## Share of N replaced by As as a means of setting the density of GaN (wurtzite)

The aim is to determine the share of N replaced by As for which GaN (wurtzite) attains a density of 6.134 g/cm³, within a tolerance of 0.020 g/cm³. The calculations are carried out in VASP 6.6.1 with PBEsol. Calculations are available only at the following settings: 0, 16.7, 66.7, 83.3 and 100 %.

The first run, at 83.3 %, gives 5.497 g/cm³. Being too low, this value calls for a second run, since the direction cannot be inferred from one point. At 100 % the result is 5.293 g/cm³. A linear estimate based on the last two results places the target near 31 %. The closest setting that can be used is 16.7 %, and it yields 6.074 g/cm³. The change went the right way but fell short of the target. The setting is therefore moved further, to 0 %, where the result is 6.121 g/cm³. The result is within the tolerance, so no further run is needed. In total, four runs were made.